## Matching a target lattice parameter a within a set of crystals of space group P-31m that contain oxygen

Which of 11 crystals of space group P-31m that contain oxygen has a lattice parameter a of 5.496 Å, within 0.020 Å? Candidates were calculated one after another with PBE+U in VASP.

Already known for all candidates, the mean atomic mass is shown below.

```
candidate,mean atomic mass (u)
K2Fe4O7,32
LiCr2IO6,33
Cs2Co2Ge2O7,49
Cs2Mn2In2O7,55
Mn2Cu5O6,40
V2Ag5O6,57
K2Ni2Ge2O7,35
Mn2Au5O6,92
Cs2Ni2Ge2O7,49
Rb2Ni2Ge2O7,42
K2Fe2Si2O7,28
```

In earlier results for crystals of space group P-31m that contain oxygen, those with a higher mean atomic mass were mostly found to have a larger lattice parameter a, and the candidates were selected accordingly.

For LiCr2IO6, the first candidate, the calculated lattice parameter a is 5.023 Å.

With the value below the target, we turned to Mn2Au5O6, whose mean atomic mass is higher at 92 u, giving 5.729 Å.

With the value above the target, we turned to V2Ag5O6, whose mean atomic mass is lower at 57 u, giving 5.494 Å.

With this result within the tolerance, the crystal meets the target of 5.496 Å, and no further candidates were examined.